To find out which strain along [100] under uniaxial stress gives Sc2HfO5 (Cmc2_1) a minimum direct gap of 4.780 eV, within 0.008 eV, we carry out a series of PBEsol calculations in VASP 6.6.1. Calculations are available only at the following settings: -3.6, -2.4, -1.2 and 0 %.

The search opens with a run at 0 %, which gives 4.672 eV. The opening run was placed at the edge of the range of settings. Its result fell short of the target, which leaves only the settings on one side to explore. Moving to -2.4 % gives 4.784 eV. This is close enough to 4.780 eV to end the search, which took two runs in total. Interpolated between the runs, the setting for exactly 4.780 eV is about -2.31 %.